### Finding the strain along [001] under uniaxial stress at which Zn5Te4Se (Cm) reaches a chosen volume per atom

Using VASP 6.6.1 with r2SCAN, several runs were made to find the strain along [001] under uniaxial stress at which Zn5Te4Se (Cm) has a volume per atom of 27.789 Å³, allowing a difference of 0.020 Å³. It should be kept in mind that runs are possible only at 0, +1, +2 and +3 %.

The value at 0 %, the first setting tried, is 27.313 Å³. At this stage the value is too low. Since stretching a crystal usually gives it more volume, the search moved to +1 %, and the calculation there gave 27.464 Å³. From the last two runs, a straight line would reach the target near +3.2 %. Since the nearest available setting is +3 %, the next run uses it and gives 27.783 Å³. With this value inside the tolerance, the search is finished.

The following table gathers every run from this section, listed in the order they were made.

\begin{tabular}{lr}
\hline
strain (\%) & volume per atom (Å³) \\
\hline
0 & 27.313 \\
1 & 27.464 \\
3 & 27.783 \\
\hline
\end{tabular}